Calculations with MACE-MPA-0 in MACE are used to locate the biaxial strain in the (010) plane at which the volume per atom of Ge6TeSe5 (C2/m) reaches 23.49 Å³ to within 0.05 Å³. Runs are limited to -3, -2, -1 and 0 %, and no intermediate settings are available.

At 0 %, the starting point, the result is 23.81 Å³.

So far the value is too high. It is known that stretching a crystal usually gives it more volume. The search therefore moves to -2 %, which gives 23.13 Å³.

Drawing a straight line through the two most recent points gives about -0.9 % for the target. The closest setting we can use is -1 %, and it yields 23.46 Å³.

The deviation from the target is now within the tolerance. In all, three runs were made.

The runs described above are listed in the table below in the order in which they were carried out.

| strain (%) | volume per atom (Å³) |
|---|---|
| 0 | 23.81 |
| -2 | 23.13 |
| -1 | 23.46 |